The minimum direct gap of HfSeS (single layer) should reach 1.41 eV within 0.01 eV. The strain along a shortest lattice vector under uniaxial stress is varied to find the point. Method: PBEsol, program: GPAW. The choice is limited to 0, +0.8, +1.6 and +3.2 %. Runs at other settings are not possible.

First setting 0 %. The value comes out as 1.52 eV.

Run one was at an extreme setting. The value was above the target. Only one direction is left to search. +1.6 % was tried next. Result: 1.41 eV. The value is within the tolerance. The target was 1.41 eV. Runs made: two runs.